### Matching the Young's modulus to a target across crystals that contain yttrium

The goal is a Young's modulus of 337.2 GPa, to within 9.0 GPa, among 13 crystals that contain yttrium. Candidates are calculated one after another with PET-MAD-S 1.6+D3(BJ) in UPET.

The candidates and their formation energies, as obtained in earlier calculations:

```json
[
  {"candidate": "Y2ScInN4", "structure": "I-4m2", "formation energy (eV/atom)": -1.5833},
  {"candidate": "Y2Sc2InN5", "structure": "C2/m", "formation energy (eV/atom)": -1.7250},
  {"candidate": "YSc2Al2N5", "structure": "R3m", "formation energy (eV/atom)": -1.8123},
  {"candidate": "YAlGa2N4", "structure": "Pm", "formation energy (eV/atom)": -1.0829},
  {"candidate": "YAl2Ga4InN8", "structure": "Pm", "formation energy (eV/atom)": -0.9155},
  {"candidate": "Y2ScInN4", "structure": "C2/m", "formation energy (eV/atom)": -1.6055},
  {"candidate": "YSc2AlN4", "structure": "R3m", "formation energy (eV/atom)": -1.9445},
  {"candidate": "YGa2N3", "structure": "P-3m1", "formation energy (eV/atom)": -0.7699},
  {"candidate": "YScAl4N6", "structure": "Pm", "formation energy (eV/atom)": -1.5307},
  {"candidate": "YAgS2", "structure": "P3m1", "formation energy (eV/atom)": -1.6384},
  {"candidate": "YGa4InN6", "structure": "Cm", "formation energy (eV/atom)": -0.7910},
  {"candidate": "Y6AlGaN8", "structure": "C2/m", "formation energy (eV/atom)": -1.6746},
  {"candidate": "Y3AlGa3InN8", "structure": "Pm", "formation energy (eV/atom)": -1.0335}
]
```

The formation energy serves as a guide here, since earlier results for crystals that contain yttrium show that a higher formation energy mostly comes with a lower Young's modulus. We start with Y2Sc2InN5 and obtain 289.4 GPa. Below the target. Next is YSc2AlN4, whose formation energy is lower at −1.9445 eV/atom, with a result of 343.0 GPa. It meets the target 337.2 GPa, and the search ends with this crystal.